## Search among crystals that contain scandium for a given Young's modulus

The question is which of 9 crystals that contain scandium has a Young's modulus of 162.32 GPa, within 7.00 GPa. The Young's modulus is calculated with PET-OMat-S in UPET 0.3.1, one candidate after the other.

Below is the formation energy for each candidate. These values come from earlier calculations.

| candidate | structure | formation energy (eV/atom) |
|---|---|---|
| ScTiInC | P-6m2 | -0.63 |
| ScTaMnCo | P4mm | -0.23 |
| YScInN3 | P3m1 | -1.13 |
| Y2ScInN4 | P2/m | -1.29 |
| ScAl2Ga3N6 | P31m | -1.01 |
| ScTiB4 | Immm | -0.93 |
| Sc3Al3In5BN12 | P31m | -0.72 |
| ScAl2InN4 | P2/m | -0.94 |
| NaScInHg | P4/nmm | -0.25 |

Among crystals that contain scandium, a higher formation energy mostly goes with a lower Young's modulus. Earlier results show this, and the search uses it. Candidate 1 is Y2ScInN4, with a result of 250.72 GPa. Above the target, so we move to a higher formation energy. ScAl2Ga3N6 has -1.01 eV/atom and gives 234.60 GPa. This is too high. So a crystal with a higher formation energy is next: Sc3Al3In5BN12, with -0.72 eV/atom. It gives 160.26 GPa. The search is complete. This is the crystal it was looking for.